**On the thickness of a film with (11-20) faces at which HgZnTe2 (R3m) attains a set band gap**

At which thickness of a film with (11-20) faces does the band gap of HgZnTe2 (R3m) come to 0.82 eV, within 0.04 eV? Calculations with PBE, run in the unnamed plane-wave code, are used to answer this. No settings other than 4.5, 6.8, 9.1 and 11.3 Å are available for runs.

First, 9.1 Å is tried, giving 1.03 eV. The value is too high, and the direction to go is not yet clear. A second run at 11.3 Å gives 0.81 eV. This is within the tolerance of the target, and the search ends.